Let us find the strain along [100] under uniaxial stress at which TiTaWMo (Pmmn) reaches a uniaxial stress of -5.2 GPa, to within 0.7 GPa. We try settings one at a time, calculating each with MACE at the MACE-MPA-0 level. Keep in mind that results can be obtained for -3, -1.5, +1.5 and +3 % only, so those are the settings we can check.

As a starting point we take -3 %, which gives -7.6 GPa.

The current value is too low, and more stretching needs more tensile stress. Both together point to -1.5 % as the next setting. Running it gives -3.9 GPa.

Settings -3 % and -1.5 % sit next to each other and bracket the target of -5.2 GPa, but both results fall outside the tolerance. So there is no setting to report, only the closest one, -1.5 %, which gives -3.9 GPa. Interpolating linearly between the two gives an estimate of about -2.0 %.